I looked for the shear strain between [1-100] and [0001] at which InAlSb2 (R3m) has a band gap of 0.829 eV, allowing 0.005 eV either way, using r2SCAN in VASP. Please keep in mind that the runs are restricted to 0, +2.25, +4.5 and +6.75 %.

The first run, at 0 %, gave 0.843 eV. With the extreme setting of the first run giving too high a result, every remaining candidate lay on a single side of it. Of these, +4.5 % was tried next, and the calculation returned 0.789 eV.

As the runs at 0 % and +4.5 % lie on either side of the target, the next run was at +2.25 %, between them, giving 0.827 eV. As this is within the tolerance, no further runs were needed. The search took three runs in total. Interpolating between the runs, exactly 0.829 eV would be reached at about +1.97 %.